### Adjustment of the biaxial strain in the (001) plane for a chosen volume per atom of GaIn2P3 (I-4m2)

The question here is at which biaxial strain in the (001) plane the volume per atom of GaIn2P3 (I-4m2) reaches 23.30 Å³, within 0.04 Å³. I answered it with PBEsol calculations in VASP 6.6.1. I could run the calculations only at the following settings: -3, -2, -1 and 0 %.

I began at 0 %, which gave 23.54 Å³.

The last result was too high, and because stretching a crystal usually gives it more volume, the following run used -1 %. It returned 23.31 Å³. This falls within the tolerance, and the search was complete.